## Which of the sheets that contain molybdenum has the energy above the bulk we are after?

The task is to find, among 8 sheets that contain molybdenum, a crystal whose energy above the bulk is 0.54 J/m² within 0.01 J/m². We use CHGNet 0.3.0+D3(BJ) in the chgnet package and calculate one candidate after the other. We start from the mean nearest-neighbour distance of each candidate, which earlier calculations provide. The values are collected below.

| candidate | form | mean nearest-neighbour distance (Å) |
|---|---|---|
| WMo2S6 | single layer | 2.41 |
| MoS2 | 2 layers | 2.41 |
| MoSe2 | 4 layers | 2.53 |
| MoSeS | single layer | 2.45 |
| Ta2Mo2O11 | single layer | 1.83 |
| MoTeSe | single layer | 2.61 |
| WMoSe4 | 2 layers | 2.53 |
| WMoS4 | single layer | 2.41 |

For sheets that contain molybdenum, a larger mean nearest-neighbour distance mostly goes with a higher energy above the bulk, according to earlier results. This helps us decide which candidate to try. The first candidate is MoS2, and its energy above the bulk comes out as 0.47 J/m². Since we are below the target, we move to a larger mean nearest-neighbour distance and try MoTeSe, with a mean nearest-neighbour distance of 2.61 Å. This gives 0.62 J/m². The value is too high, so we choose MoSeS, which has a smaller mean nearest-neighbour distance of 2.45 Å. The calculation gives 0.50 J/m². Too low. Next is MoSe2, whose mean nearest-neighbour distance is larger, at 2.53 Å. Its result is 0.55 J/m². We are within the tolerance now, so the search stops here with this crystal after four runs.